Calculations with PBEsol, performed in the unnamed code, are used to determine the share of Al replaced by In at which AlFeCo2 (Heusler) attains a shear modulus of 109 GPa, within 2 GPa. No settings other than 0, 33.3, 66.7 and 100 % are accessible to calculation.

A first calculation at 100 % gives a value of 70 GPa. The value from the first run was too low, and that run already used an extreme setting. So the search can only go one way. 66.7 % comes next and gives 80 GPa. The next run continues in the same direction, to 33.3 %, as the last step did not go far enough. It gives 94 GPa.

The last step went the right way but not far enough, so the next run is made further on, at 0 %. It gives 110 GPa. This result lies within the tolerance, and the search ended. Interpolation between the runs places exactly 109 GPa at about 2.1 %.